This example shows how to search 10 crystals that contain gallium for a band gap of 0.37 eV, to within 0.06 eV, by calculating the band gap of one candidate at a time with LDA in GPAW 26.7.0 with local orbitals. Note for beginners: the structures were not relaxed with the same method. That step was done beforehand with r2SCAN. The table below lists the mean atomic mass of each candidate, which is already known.

| candidate | mean atomic mass (u) |
|---|---|
| Ga2S3 (Imm2) | 47.1 |
| GaAlAs2 (I-42d) | 61.6 |
| GaAgHg2Se3S (Cm) | 106.0 |
| GaAgHg2Se4 (I-42m) | 111.8 |
| LiZnGa2 (P2/m) | 52.9 |
| GaInO3 (P6_3/mmc) | 46.5 |
| GaAl3N4 (Pm) | 25.8 |
| GaAgHg2Se2S2 (Fmm2) | 100.1 |
| AlGa3SbP3 (Pmm2) | 56.4 |
| Ga2Se3 (Imm2) | 75.3 |

In earlier results for crystals that contain gallium, the mean atomic mass and the band gap mostly move in opposite directions, with a higher mean atomic mass going with a smaller band gap. This tells us which candidate to pick. We start with GaAgHg2Se4, whose band gap comes out as 0.00 eV. Too low. Following the rule of thumb, we move to a lower mean atomic mass and try GaAgHg2Se2S2 (100.1 u), which gives 0.00 eV. Since the value is too low, we look for a lower mean atomic mass. Ga2Se3 has 75.3 u, and its result is 0.35 eV. The result is near enough to 0.37 eV, and this crystal is the one we wanted.